Using MACE-MPA-0 in MACE, we search for the biaxial strain in the (001) plane at which the mean nearest-neighbour distance of TiRu2W (P4/mmm) equals 2.6255 Å to within 0.0010 Å. Here the choice is limited: a run can be performed at -4.5, -3, -1.5 and 0 %, and at no other setting.

The first run, at 0 %, gives 2.6367 Å. So far the result is too high. Physics tells us that stretching a crystal usually moves its atoms apart, and following that hint we move to −3 %, where the value comes out at 2.6172 Å. Fitting a straight line to the last two points, we expect the target at about −1.7 %, so the next run is at −1.5 %, the nearest available setting. It yields 2.6253 Å. Since this is within the tolerance of the target, the search ends at this point.